The question here is which of 10 films with (100) faces that contain germanium has a net spin moment per atom of 0.784 μB, within 0.030 μB. The net spin moment per atom is calculated one candidate at a time with r2SCAN in VASP 6.6.1. The crystal structures used here had been relaxed beforehand with PBEsol. Previous calculations have established the density of states near the Fermi level of each candidate. These values are collected here.

```
candidate,crystal structure,film,DOS within 0.2 eV of the Fermi level (states/eV per atom)
MgMn2GaGe2(100),–,"8 Å, Ga at the surface",0.55
CaMn2Ge2(100),I4/mmm,7.9 Å,0.60
LaFeGe3(100),I4mm,8.6 Å,0.42
MnAlGe(100),P4/nmm,9.6 Å,0.39
MgMnGe(100),–,"8 Å, Mg at the surface",0.62
MnCrAl2Ge2(100),–,"8 Å, Cr at the surface",0.51
MgMn2InGe2(100),–,"8 Å, In at the surface",0.50
CoPdGe(100),P4/nmm,8.9 Å,0.49
HfMnAl2Ge2(100),–,"8 Å, Hf at the surface",0.34
CoRuSiGe(100),P2_1,9.3 Å,0.47
```

Among films with (100) faces that contain germanium, a higher density of states near the Fermi level has mostly gone together with a larger net spin moment per atom in earlier results. The search uses this as a guide.

The first candidate is MgMn2InGe2(100), and its net spin moment per atom comes out as 1.009 μB.

Since the value is too high, the next candidate is CoRuSiGe(100), with a lower density of states near the Fermi level of 0.47 states/eV per atom. Its result is 0.161 μB.

Following a straight line through the last two results, the target should lie near a density of states near the Fermi level of 0.49 states/eV per atom. The closest remaining candidate, CoPdGe(100) at 0.49 states/eV per atom, gives 0.331 μB.

The search was stopped after three runs. Its rule, together with the values obtained, points to a density of states near the Fermi level somewhere between 0.49 states/eV per atom and 0.50 states/eV per atom, and no untried candidate lies there. The closest result was the one for MgMn2InGe2(100), which gave 1.009 μB.